Finding the biaxial strain in the (10-10) plane that gives Si2GeSn3 (P3m1) a chosen mean nearest-neighbour distance

For Si2GeSn3 (P3m1), we look for the biaxial strain in the (10-10) plane that gives a mean nearest-neighbour distance of 2.553 Å (within 0.001 Å). Calculations with PBE in VASP 6.6.1 will tell us. We can only run the calculation at a fixed set of settings. These are -1, -0.5, 0, +0.5 and +1 %.

The first run is at 0 %. It gives 2.569 Å. Physics tells us that stretching a crystal usually moves its atoms apart. The value is too high, so we step to -0.5 %. The result is 2.562 Å. Draw a straight line through the last two runs. It reaches the target at about -1.14 %. The nearest available setting is -1 %. It gives 2.554 Å. This is close enough to the target of 2.553 Å. We stop here.